## ZnS (zinc blende): setting the energy above the undeformed crystal by isotropic strain

This entry tracks a search over isotropic strain for ZnS (zinc blende). The target is an energy above the undeformed crystal of 4 meV/atom within 1 meV/atom, and each run uses r2SCAN in the unnamed code. Of all possible settings, only -3, -2.5, -2, -1.5, -1 and -0.5 % can be used in a run.

Run 1, at -2.5 %, comes out at 29 meV/atom.

With the value too high and the fact that the energy rises as the crystal is deformed further, -1 % is the next setting to run. It yields 4 meV/atom.

This meets the tolerance. Search finished.